At which pressure does the density of RuO4 (C2/c) reach 4.1 g/cm³, to within 0.1 g/cm³? Calculations with r2SCAN+D3(BJ) in VASP 6.6.1 answer the question. The available runs cover 0, 2, 4 and 6 GPa and nothing in between.

The search opens at 0 GPa, where the result is 3.8 g/cm³. The value so far is too low. Since pressure raises the density, the next setting to try is 4 GPa, which gives 4.4 g/cm³. A straight line through the last two runs reaches the target at about 2.0 GPa. The nearest available setting is 2 GPa, which gives 4.1 g/cm³. With the target reached within the tolerance, no further runs are needed. In total the search took three runs.